Finding the strain along [0001] under uniaxial stress that gives Ga3AlAs4 (P3m1) the wanted uniaxial stress

Here's the question: at which strain along [0001] under uniaxial stress does the uniaxial stress of Ga3AlAs4 (P3m1) reach 1.897 GPa, to within 0.200 GPa? We answer it with PBE calculations in VASP 6.6.1. Our options for the calculation are -1.5, -0.75, +0.75 and +1.5 %. Any answer has to be one of these.

First we try -1.5 %, which gives -2.018 GPa. We are too low at this point. The physics helps here: more stretching needs more tensile stress. So we move to -0.75 %, and that gives -1.006 GPa. Put a straight line through the last two results and it crosses the target around +1.40 %. The closest setting on offer is +1.5 %, which gives 1.902 GPa. So we are within the tolerance of the target and can stop here.

All the runs just described are collected below, in the order they were carried out.

```
strain (%)  uniaxial stress (GPa)
-1.5                       -2.018
-0.75                      -1.006
1.5                         1.902
```